The target was a density of 6.28 g/cm³, within 0.03 g/cm³, for Ti3Sn (P6_3/mmc), to be reached by choosing the pressure. The calculations were done with PBEsol in GPAW 26.7.0. The settings open to the runs were limited to 0, 3, 6, 9 and 12 GPa.

The first run, at 9 GPa, gave 6.69 g/cm³. At this point the result was too high. It is known that pressure raises the density, so the search moved to 6 GPa. This gave 6.57 g/cm³. A straight line through the last two runs reached the target at about −1.2 GPa. The nearest available setting was 0 GPa, which gave 6.29 g/cm³. That value was close enough to 6.28 g/cm³, and the search stopped there, having taken three runs.